The task is to pick, from 13 crystals that contain titanium, a crystal with a formation energy of -3.27 eV/atom within 0.10 eV/atom. We calculate the formation energy with PBEsol in VASP 6.6.1, one candidate at a time.

For each candidate the mean nearest-neighbour distance is already known from earlier calculations. These values are collected below.

| candidate | structure | mean nearest-neighbour distance (Å) |
|---|---|---|
| HfTiSe2S2 | C2 | 2.321 |
| TiCoSi | P-62m | 2.390 |
| SrCaTi2O6 | Fm-3m | 2.096 |
| Ti7NbN8 | C2/m | 2.093 |
| TiCo8Mo3 | P-4m2 | 2.427 |
| Ti2TaNi2PdGe3 | Amm2 | 2.452 |
| Ti2AlC | R-3m | 2.289 |
| Ti4CN3 | P4/mmm | 2.104 |
| TiMo3 | Pm-3n | 2.568 |
| TiNb2MoC2 | Cm | 2.134 |
| TiNbMo2 | Heusler | 2.737 |
| SrCaTi2O6 | R3 | 1.981 |
| Ti5Co11 | P4mm | 2.451 |

Earlier results for crystals that contain titanium show that those with a larger mean nearest-neighbour distance mostly have a higher formation energy. This guides the choice of the next candidate.

For Ti4CN3, the first candidate, the result is -1.71 eV/atom.

Being above the target, this points to a smaller mean nearest-neighbour distance, so we try SrCaTi2O6 (R3) at 1.981 Å. It yields -3.20 eV/atom.

The result for SrCaTi2O6 (R3), -3.20 eV/atom, is within the tolerance, so the search ends here after two runs.